**Young's modulus screening of crystals that contain oxygen against a target value**

This section searches 10 crystals that contain oxygen for one with a Young's modulus of 219.4 GPa within 6.0 GPa. Each candidate's Young's modulus is calculated in turn with SevenNet-l3i5, using SevenNet.

The candidates and their formation energy, as obtained in earlier calculations, are tabulated below.

| candidate | structure | formation energy (eV/atom) |
|---|---|---|
| Zn3Al2O6 | R3m | -2.086 |
| Li4Al3GaO8 | P1 | -2.567 |
| GeTeO4 | Cmmm | -1.128 |
| Mg3Al2O6 | R3m | -2.742 |
| ZrGeO3 | cubic perovskite | -1.926 |
| La3Al2GaO9 | P-3m1 | -3.079 |
| ZrNbSi2O8 | I-4m2 | -2.813 |
| Mg2Zn2Cd2SO5 | Cm | -1.471 |
| MgIn4CdO8 | F-43m | -1.664 |
| BaSr5GaBiO2 | P4/mmm | -1.419 |

In earlier work on crystals that contain oxygen, those with a higher formation energy were mostly found to have a lower Young's modulus. Candidates are picked with this in mind.

MgIn4CdO8 is taken first, and its Young's modulus is 131.9 GPa. Since the result is below the target, Li4Al3GaO8 is chosen next for its lower formation energy of -2.567 eV/atom. Its result is 131.8 GPa. Contrary to expectation, Li4Al3GaO8 takes the value further from the target, which shows that the formation energy does not determine everything. The search goes on. With the value below the target, a candidate with a lower formation energy is needed, and La3Al2GaO9 (-3.079 eV/atom) gives 269.1 GPa. Linear estimate from the last two results: formation energy about -2.894 eV/atom. Closest remaining candidate: ZrNbSi2O8, at -2.813 eV/atom. Result: 222.2 GPa. This is the crystal that was sought, and the search ends here.